The task is to find, among 10 crystals that contain tungsten, one with a volume per atom of 16.70 Å³, to within 0.30 Å³. Each candidate is calculated separately with LAK in VASP 6.6.1.

The table below lists each candidate with its mean atomic mass, which is known in advance.

```json
[
  {"candidate": "NbAlW2", "structure": "Heusler", "mean atomic mass (u)": 121.9},
  {"candidate": "TiVWN3", "structure": "Imm2", "mean atomic mass (u)": 54.1},
  {"candidate": "WMoSi4", "structure": "P2", "mean atomic mass (u)": 65.4},
  {"candidate": "K2WSnO6", "structure": "Fm-3m", "mean atomic mass (u)": 47.7},
  {"candidate": "NiW2", "structure": "fluorite", "mean atomic mass (u)": 142.1},
  {"candidate": "VWCO", "structure": "R3m", "mean atomic mass (u)": 65.7},
  {"candidate": "CoIrRuW", "structure": "Pmmm", "mean atomic mass (u)": 134.0},
  {"candidate": "WMoO6", "structure": "R-3m", "mean atomic mass (u)": 47.0},
  {"candidate": "TaW2", "structure": "Fmmm", "mean atomic mass (u)": 182.9},
  {"candidate": "VW2N3", "structure": "R32", "mean atomic mass (u)": 76.8}
]
```

Earlier data on crystals that contain tungsten show a tendency that helps here. Those with a higher mean atomic mass mostly also have a larger volume per atom, and the next candidate is chosen accordingly.

The search starts with NiW2, which gives 16.37 Å³. The result falls short, and the next choice is TaW2, whose mean atomic mass of 182.9 u is higher. It yields 16.93 Å³. This is close enough to 16.70 Å³, so this crystal is the answer to the search.